The search looks for the share of Mg replaced by Cd that brings the band gap of Mg3Zn5O8 (Pm) to 1.22 eV within 0.06 eV, using PBEsol calculations in VASP. Runs are possible only at 0, 33.3, 66.7 and 100 %.

A first run at 66.7 % yields 0.43 eV. This is too low, and one run does not show which way to go, so a second run is made at 0 %. It gives 1.23 eV.

With this result inside the tolerance, the search for 1.22 eV is complete. Interpolation between the runs puts an exact 1.22 eV at about 0.8 %.